Which of 12 crystals of space group C2 has a formation energy of −0.438 eV/atom, within 0.100 eV/atom? We calculate the formation energy one candidate at a time with SevenNet-0 in SevenNet 0.13.0. From earlier calculations, the candidates have the following values of mean nearest-neighbour distance.

```
candidate	mean nearest-neighbour distance (Å)
Sc4N3F3	2.091
ZrSi3O8	1.656
Hf3Si3N8	1.807
HfSi3O8	1.652
Ga2CuAgTe2Se2	2.535
LiScBi2O7	2.048
CoNiCuRh	2.495
TiSi3O8	1.642
SnC3O8	1.428
AlGa3In6P10	2.482
K2GeSnO4	2.073
In2Ag2SeS3	2.542
```

Earlier results for crystals of space group C2 show that those with a larger mean nearest-neighbour distance mostly have a higher formation energy, which guides our choice among them.

Our first calculation, for HfSi3O8, yields −2.954 eV/atom. The result is below the target. Next is In2Ag2SeS3, with a larger mean nearest-neighbour distance of 2.542 Å, giving −0.435 eV/atom. The search ends here, since this crystal is the one that matches −0.438 eV/atom.